## Biaxial strain in the (001) plane and the density of AlNi (CsCl type)

At which biaxial strain in the (001) plane does the density of AlNi (CsCl type) reach 5.97 g/cm³, within 0.01 g/cm³? Calculations with r2SCAN in the unnamed code answer this. Only the settings -1.5, -0.75, 0, +0.75 and +1.5 % are available for runs.

A first run at 0 % gives 6.06 g/cm³.

A value that is too high calls for a change of setting. Since stretching a crystal usually lowers its density, the change went toward +0.75 %. This gave 6.02 g/cm³.

The last two runs define a straight line. It meets the target near +1.69 %. The nearest setting we can use is +1.5 %, which gives 5.97 g/cm³.

This is close enough to the target of 5.97 g/cm³. The search stops here.